Calculations with MACE-MPA-0 in MACE 0.3.16 are performed on one candidate at a time to find which of 11 crystals of space group I-42d has a volume per atom of 21.2 Å³, within 1.0 Å³. For all candidates the mean atomic mass is available beforehand, as given below.

\begin{tabular}{lr}
\hline
candidate & mean atomic mass (u) \\
\hline
CdZnS2 & 60.5 \\
MnCdTe2 & 105.6 \\
TiSi2N4 & 22.9 \\
CdGeP2 & 61.7 \\
CdSnP2 & 73.3 \\
AgInTe2 & 119.5 \\
CuSnP2 & 61.1 \\
Ge2SiN4 & 32.8 \\
SiSe2 & 62.0 \\
HfSe2 & 112.1 \\
CdSiP2 & 50.6 \\
\hline
\end{tabular}

The choice of candidates was guided by earlier results for crystals of space group I-42d, according to which those with a higher mean atomic mass mostly show a larger volume per atom.

Calculation of AgInTe2 as the first candidate yields 35.1 Å³. This result is too high, so a crystal with a lower mean atomic mass is taken next: CdSnP2, with a mean atomic mass of 73.3 u. It gives 26.3 Å³. A linear estimate from the two most recent results suggests a mean atomic mass of roughly 46.5 u. The closest candidate left is CdSiP2, at 50.6 u, which yields 22.0 Å³. This crystal is therefore the one that was sought, and the search was concluded after three runs.